The aim is to find, among 14 crystals that contain scandium, one whose effective electron mass is 0.286 mₑ within 0.010 mₑ. Candidates are done one at a time, with r2SCAN in VASP 6.6.1. All calculations start from structures relaxed with LDA. For each candidate, the minimum direct gap is already known from earlier calculations. The values follow.

```
candidate   structure  minimum direct gap (eV)
Sc2AlIn3N6       P31m                     2.00
LaSc2BiO6       P-3m1                     2.63
La2Sc2InN5       C2/m                     1.29
ScTaO4          I-4m2                     3.53
Sc2SeS2         I-4m2                     0.83
YSc3InN5           Cm                     1.66
Sc2SeO2         I-4m2                     1.29
Sc2Cd3SiO8         Cm                     1.70
YScAl2N4         P2/m                     1.08
LaScAlBiO6         R3                     3.41
LaLuScAlO6         R3                     5.27
LaScAlInO6         R3                     3.73
Sc2AlGaO6       P-6m2                     4.22
YScIn2N4         P2/m                     2.69
```

For crystals that contain scandium, earlier results link minimum direct gap and effective electron mass. A larger minimum direct gap usually comes with a larger effective electron mass. The next candidate is chosen on this basis.

YScAl2N4 goes first and gives 0.358 mₑ. The result lies above the target. Next is Sc2SeS2, with a smaller minimum direct gap of 0.83 eV. It gives 0.290 mₑ. This crystal is the one sought. No further candidates need checking.